Here the goal is a volume per atom of 21.17 Å³ for CaS (rock salt), to within 0.06 Å³, by adjusting the pressure. I did the calculations with PBEsol in VASP 6.6.1. For this I'm restricted to runs at 0, 1, 2 and 4 GPa.

First I tried 2 GPa. That gives 21.74 Å³. The result so far is too high, and pressure lowers the volume per atom. That points to 4 GPa, and the run there gave 21.16 Å³.

That is within the tolerance, so I stopped there. An interpolation between the runs puts the exact value of 21.17 Å³ at about 3.97 GPa.